Which pressure gives Al5CuAg4 (P-6m2) the density we want?

The task is to find the pressure at which Al5CuAg4 (P-6m2) has a density of 6.759 g/cm³, within 0.010 g/cm³. I use PET-OMat-S in UPET for the calculations. For this exercise, runs are possible at 0, 1.5, 3 and 4.5 GPa only.

My first run, at 1.5 GPa, gives 6.564 g/cm³. The value so far is too low. Since pressure raises the density, I know which side to search on, and I try 3 GPa next. It gives 6.662 g/cm³. Drawing a straight line through the last two results, I expect the target near 4.5 GPa. I run the closest available setting, 4.5 GPa, and get 6.760 g/cm³. This meets the target of 6.759 g/cm³ within the tolerance, and the search stops.